For ZrTi2TaSi4 (Pmmm), we search for the pressure that gives a mean nearest-neighbour distance of 2.6021 Å within 0.0010 Å. The calculations use PET-OMat-S in UPET. The available settings are 0, 2, 4, 6 and 8 GPa, and no others.

The search begins at 0 GPa, where the result is 2.6262 Å. So far the result is too high, and pressure usually brings the atoms closer together. The search therefore continues with 2 GPa and obtains 2.6202 Å. A linear estimate from the last two runs places the target near 8.0 GPa. We run at 8 GPa, the closest setting available, and obtain 2.5972 Å. The last two runs, joined by a straight line, point to about 6.7 GPa. At 6 GPa, the nearest available setting, the result is 2.6015 Å. The result meets the target within the tolerance, and the search stops after four runs.